Locating the biaxial strain in the (0001) plane at which Li2TaNbO6 (R-3) attains a required band gap

At which biaxial strain in the (0001) plane does the band gap of Li2TaNbO6 (R-3) come to 3.599 eV within 0.005 eV? This was determined from a series of mBJ calculations performed with VASP. All calculations used structures that had been relaxed beforehand with PBE. Runs are available at -1, 0, +1 and +2 % and at no other settings.

The initial setting of 0 % results in 3.675 eV.

The value is too high. A further run at -1 % was needed to determine the direction of the trend, and gives 3.705 eV.

The last two values, joined by a straight line, point to about +2.5 %. Since +2 % is the closest available setting, it was used next and gives 3.598 eV.

This lies within the tolerance, and the search ends here.